The target is an effective hole mass of 3.3 mₑ for AlGaO3 (Cm), within 0.1 mₑ. I varied the biaxial strain in the (001) plane and calculated each setting with PBE in VASP 6.6.1. Any run would have to use one of -1.6, -0.8, 0 and +0.8 %.

I started at 0 %. That gives 4.1 mₑ. That lies above the target. A second run at -1.6 % was needed to find the direction. It gives 3.3 mₑ. That is close enough to the target of 3.3 mₑ, and I stopped there.